Target mean nearest-neighbour distance for Ti3SbO2 (P-3m1) and the pressure that yields it

The mean nearest-neighbour distance of Ti3SbO2 (P-3m1) depends on the pressure. Which pressure gives 2.227 Å, within 0.002 Å? PET-OMat-S calculations in UPET 0.3.1 are used to find out. Runs are available only at 0, 3, 6, 9 and 12 GPa.

The search starts at 0 GPa. The result is 2.276 Å. So far the value is too high. The search moves to 6 GPa because pressure usually brings the atoms closer together. Result: 2.250 Å.

A straight line through the two latest runs meets the target at about 11.3 GPa. At 12 GPa, the nearest setting, the run gives 2.227 Å. This is within the tolerance. The search ends.